The biaxial strain in the (10-10) plane is varied until the density of Ru (hcp) equals 12.535 g/cm³ to within 0.030 g/cm³. Each run is a calculation with EAM in LAMMPS. The set of admissible settings is restricted to -1.5, -0.75, 0, +0.75 and +1.5 %.

A first calculation is carried out at -0.75 %. It gives 12.457 g/cm³. At this stage the result is too low. It is known that stretching a crystal usually lowers its density. The search therefore moves to -1.5 %, where the calculated value is 12.528 g/cm³. This value agrees with the target of 12.535 g/cm³ within the tolerance, so no further run is required.